Target: a shear modulus of 105.5 GPa for GaAs (zinc blende), within 3.0 GPa. Setting varied: share of As replaced by N. Method: PBEsol in VASP. Values are available at 0, 25, 50, 75 and 100 %. Other settings have no entries.

The search begins at 25 %, with a result of 43.8 GPa. Too low. A single run gives no direction, so we try 75 %. The result is 72.5 GPa. The last step went the right way but not far enough. The next run is at 100 %, further on. It gives 106.4 GPa. The result is within the tolerance, so no further run is needed.